The question is at which thickness of a film with (10-10) faces the electron affinity of InP (wurtzite) reaches 4.32 eV, within 0.03 eV. This is answered by calculations with LDA in the unnamed plane-wave code. The available settings are limited to 3.6, 7.1, 10.7 and 14.2 Å.

At 14.2 Å, a value of 4.39 eV is obtained.

The first run was made at an extreme of the available settings, and its result was too high. Only settings on one side therefore remain, so 10.7 Å was tried next. This gave 4.30 eV.

The result is close enough to the target of 4.32 eV, and two runs were needed in total.